## Looking for the right density among crystals that contain aluminium

The search here runs through 9 crystals that contain aluminium, looking for a density of 7.38 g/cm³ within 0.20 g/cm³. Each candidate is calculated in turn with PBE, using the unnamed code. Each candidate comes with a known mean atomic mass, shown in the following table.

| candidate | structure | mean atomic mass (u) |
|---|---|---|
| TaAl2Co3 | Pmma | 68.6 |
| AlCu6Sn | Pmm2 | 65.9 |
| NbAlO4 | Cmc2_1 | 30.6 |
| AlInSbP | R3m | 73.6 |
| AlInPt5 | P4/mmm | 159.6 |
| TiAlRh2 | P4/mmm | 70.2 |
| Sc4AlGaN6 | C2/m | 30.0 |
| AlCoAg2 | R-3m | 75.4 |
| AlGa3In3BN8 | Cm | 44.0 |

Among crystals that contain aluminium, a higher mean atomic mass has mostly gone together with a higher density in earlier results, and that pattern guides the search.

A calculation for AlInPt5 opens the search and yields 15.89 g/cm³.

Above the target, then. Next in line is TaAl2Co3, chosen for its lower mean atomic mass of 68.6 u, and it gives 8.91 g/cm³.

By a linear estimate from the last two results, the target lies near a mean atomic mass of 48.7 u. The closest remaining candidate is AlGa3In3BN8, at 44.0 u, which yields 5.87 g/cm³.

Joining the last two results with a straight line points to a mean atomic mass of roughly 56.2 u. That makes AlCu6Sn, with 65.9 u, the next choice. It returns 8.06 g/cm³.

After four runs, the search ends without a match. Judging by the results so far and the rule that steered the search, the crystal being sought should have a mean atomic mass between 44.0 u and 65.9 u, yet none of the untried candidates falls in that range. The nearest result came from AlCu6Sn, at 8.06 g/cm³.